The goal is a crystal with a band gap of 1.57 eV, within 0.10 eV. The candidates are 14 crystals of space group R-3m that contain oxygen. We compute them one after another with revTPSS in VASP. The following table lists the mean nearest-neighbour distance of every candidate from earlier calculations.

```
candidate,mean nearest-neighbour distance (Å)
HfGeO4,2.117
AgBiO2,2.147
LiCoO2,1.964
Rb2CdSe2O6,2.014
Na2CdSe2O6,1.910
Ca2MgP2O8,1.696
HfTiO4,2.106
HfSiO4,1.953
Ca3P2O8,1.727
ZrHfO4,2.189
K2CdSe2O6,1.981
Cs2CdSe2O6,2.055
NiO,2.080
Tl2CdSe2O6,1.994
```

In earlier results for crystals of space group R-3m that contain oxygen, a larger mean nearest-neighbour distance usually accompanies a smaller band gap. Candidates are chosen with this in mind.

The first candidate is Tl2CdSe2O6. Its band gap comes out as 3.07 eV. Since the value is above the target, we try AgBiO2, with a larger mean nearest-neighbour distance of 2.147 Å. This gives 0.88 eV. The last two results define a straight line. It meets the target at a mean nearest-neighbour distance of roughly 2.099 Å. We take HfTiO4 (2.106 Å), the nearest candidate left, and obtain 1.59 eV. The target, 1.57 eV, is thus met by this crystal. In total the search took three runs.